Which of 11 crystals that contain hafnium has a formation energy of -1.429 eV/atom, within 0.060 eV/atom? Candidates are calculated one after another with r2SCAN+SOC in the unnamed code. From earlier calculations, the mean nearest-neighbour distance of every candidate is already known:

```
candidate      structure  mean nearest-neighbour distance (Å)
HfTi2N3           P2_1/m                                 2.13
HfTi2C3             Immm                                 2.19
Hf2TiC3           I4/mmm                                 2.22
Hf3TaC4            Pm-3m                                 2.29
ZrHf2CN2            P3m1                                 2.26
HfZnCu2Se4         I-42m                                 2.44
HfAu7Pt             Imm2                                 2.80
Hf2NbN              Cmmm                                 2.20
Hf2Pb2P3Cl3        P-6m2                                 2.71
HfV2         cubic Laves                                 2.72
HfTaWC3             Imm2                                 2.22
```

In earlier results for crystals that contain hafnium, crystals whose mean nearest-neighbour distance is larger mostly had a higher formation energy. The search follows this rule within the family.

1. For HfTaWC3, the first candidate, the calculation gives -0.569 eV/atom.
2. With the result too high, HfTi2N3 is chosen for its smaller mean nearest-neighbour distance of 2.13 Å. It returns -1.909 eV/atom.
3. On a straight line through the previous two results, the target falls at a mean nearest-neighbour distance of about 2.16 Å. Next is HfTi2C3 (2.19 Å), giving -1.030 eV/atom.

Results so far, together with the search rule, put the mean nearest-neighbour distance of the sought crystal between 2.13 Å and 2.19 Å. Among the untried candidates, none lies in this range, so the search stops here after three runs. The closest value, -1.030 eV/atom, was that of HfTi2C3.